Using MACE-MPA-0 in MACE, we seek the shear strain between [001] and [110] for which the mean nearest-neighbour distance of Sr2MgReO6 (Fm-3m) comes to 2.120 Å, allowing a tolerance of 0.001 Å. Only the settings 0, +1.2, +2.4 and +3.6 % were available for the calculations, and any answer must be drawn from them.

Starting at 0 %, the calculation returns 2.126 Å. With the first run at a limit of the range and its value too high, the search could move in one direction only. It turned next to +1.2 %, and the result was 2.123 Å. Drawing a straight line through the last two results places the target near +2.4 %. The run at +2.4 %, the nearest possible setting, gives 2.120 Å. The value is therefore acceptable, and the search concludes after three runs in total.